The question was which of these 10 crystals of space group C2/c has a band gap of 4.6 eV, give or take 0.2 eV. I ran the candidates one by one with mBJ in VASP 6.6.1. The structures were relaxed first, with r2SCAN. These calculations used them as they were.

The mean atomic mass is already known for every candidate. Here it is:

```
candidate  mean atomic mass (u)
LuBiO4                     74.7
LaBiO4                     68.6
YAl2N3                     30.8
Li2ZrO3                    25.5
NaAlSi2O6                  20.2
YTaO4                      55.6
LuTiSi2O7                  35.5
YIn2N3                     60.1
SiO2                       20.0
YNbO4                      41.0
```

Earlier results for crystals of space group C2/c show that those with a higher mean atomic mass mostly have a smaller band gap. I used that to pick the next candidate.

I started with NaAlSi2O6, which gave 7.8 eV. That is too high, so I picked a crystal with a higher mean atomic mass: YNbO4, at 41.0 u. It gave 4.5 eV. That matches 4.6 eV within the tolerance. This is the one. It took two runs.